Search among crystals of three elements for a crystal with a prescribed volume per atom

Among 11 crystals of three elements, we searched for one with a volume per atom of 20.5 Å³, within 0.4 Å³, calculating one candidate at a time with VASP 6.6.1 at the PBE+U level. The table below gives the known mean atomic mass for all candidates.

```
candidate           mean atomic mass (u)
Eu2FeC4 (Ibam)                      58.3
EuSc2Se4 (Pnma)                     79.7
GdPtSi2 (Immm)                     102.1
EuV6Sn6 (P6/mmm)                    90.0
MnFe4O7 (C2/c)                      32.5
Eu2Ag7Rh3 (P2/m)                   114.0
MgMn8O13 (R-3)                      30.5
Co3Ni9O16 (P-4m2)                   34.3
Cr2SbO6 (P4_2/mnm)                  35.7
YV2F11 (I4/mcm)                     28.6
Rb3NiF5 (P4/mbm)                    45.6
```

Earlier results for crystals of three elements show that those with a higher mean atomic mass mostly have a larger volume per atom. This guides the choice among the candidates.

1. We began with Cr2SbO6, whose volume per atom comes out as 10.9 Å³.
2. Being too low, this led us to a candidate with a higher mean atomic mass, namely GdPtSi2 (102.1 u), for which the calculation gives 18.4 Å³.
3. Since the result falls short of the target, we moved to a higher mean atomic mass and calculated Eu2Ag7Rh3 (114.0 u), obtaining 20.5 Å³.

The search therefore ends with this crystal, which is the one that was sought.